Finding the strain along [0001] under uniaxial stress that gives AlGePbH (P3m1) a target volume per atom

The aim is to find the strain along [0001] under uniaxial stress that brings the volume per atom of AlGePbH (P3m1) to 17.59 Å³, within 0.02 Å³. Each run is an LDA calculation in CP2K. For reference, the available settings are -1.5, 0, +1.5 and +3 %, and no others.

Starting at 0 %, the calculation gives 17.73 Å³.
The current value is too high. From physics, stretching a crystal usually gives it more volume, so the search steps to -1.5 %. This gives 17.58 Å³.
This falls within the tolerance, so the search is complete.